Matching a required band gap within a set of crystals of space group C2

Which of 11 crystals of space group C2 reaches a band gap of 2.151 eV, within 0.100 eV, is settled by calculation. With PBEsol in VASP, the candidates are treated one at a time. Before these calculations were made, the structures were relaxed with PBE, a different method.

For every candidate the mean atomic mass is already known, and the table below lists it.

| candidate | mean atomic mass (u) |
|---|---|
| HfSi4Ge2SnO16 | 34 |
| Si2SnO6 | 30 |
| Na4IrRuO6 | 40 |
| Si3SnS8 | 38 |
| TaNbP2 | 84 |
| Si3Ge | 39 |
| YSc2AlIn2N6 | 43 |
| Zr3Si2GeN8 | 37 |
| CuAuSn4Bi4 | 157 |
| W2MoSi4Ge2 | 80 |
| SiSn3S8 | 53 |

Among crystals of space group C2, a higher mean atomic mass has mostly gone together with a smaller band gap in earlier results, and the search makes use of this.

The search starts with Si3Ge. Its band gap is 0.000 eV. Since the value is too low, the next candidate is Si2SnO6, with a lower mean atomic mass of 30 u. Its result is 3.189 eV. Joining the last two results by a straight line, we expect the target at a mean atomic mass of about 33 u. Among those left, HfSi4Ge2SnO16 (34 u) is nearest and gives 3.679 eV. Contrary to the rule of thumb, HfSi4Ge2SnO16 lies further from the target. Evidently the mean atomic mass is not the whole story, and we continue. To bring the value down, we move to a higher mean atomic mass and take Si3SnS8, at 38 u. The calculation gives 2.207 eV. Since the result is within the tolerance, the search has found its crystal.